This search goes through 11 crystals of space group I-4m2, calculating one effective hole mass at a time with PBE in VASP 6.6.1, until one comes within 0.040 mₑ of 0.285 mₑ. The table below collects the minimum direct gap of the candidates, taken from earlier calculations.

| candidate | minimum direct gap (eV) |
|---|---|
| Sc2AlInN4 | 1.566 |
| Si9Sn | 0.299 |
| YNbSi2O8 | 2.707 |
| Ga3In2P5 | 0.916 |
| Zn4HgS5 | 1.180 |
| Mg5TeSe4 | 2.002 |
| B5SbAs2P2 | 0.362 |
| Mg5Te2S3 | 2.011 |
| NbGaO4 | 1.901 |
| NbBiO4 | 1.975 |
| Al3AsP2 | 1.882 |

For crystals of space group I-4m2, a larger minimum direct gap has mostly gone together with a larger effective hole mass in earlier results, and this helps us decide which candidate to try.

1. A first calculation for YNbSi2O8 gives 2.508 mₑ.
2. The value lies above the target. We therefore choose a crystal with a smaller minimum direct gap, namely Si9Sn (0.299 eV), which gives 0.207 mₑ.
3. The linear estimate from the last two results is a minimum direct gap of about 0.381 eV. The closest remaining candidate is B5SbAs2P2, with 0.362 eV, and it yields 0.263 mₑ.

This crystal is the one we were looking for, so the search ends after three runs.